The question here is at which biaxial strain in the (010) plane the volume per atom of MnFe7 (Cmmm) reaches 10.795 Å³, within 0.010 Å³. We answer it with PBEsol calculations in VASP. Runs can be done at -0.5, 0, +0.5 and +1 %, but not at any setting in between or beyond.

We start at +1 % and get 10.919 Å³. So far the value is too high. Since stretching a crystal usually gives it more volume, the next setting to try is 0 %, which gives 10.792 Å³. That falls close enough to 10.795 Å³, and the search is done. For exactly 10.795 Å³, interpolation between the runs gives a setting of about +0.024 %.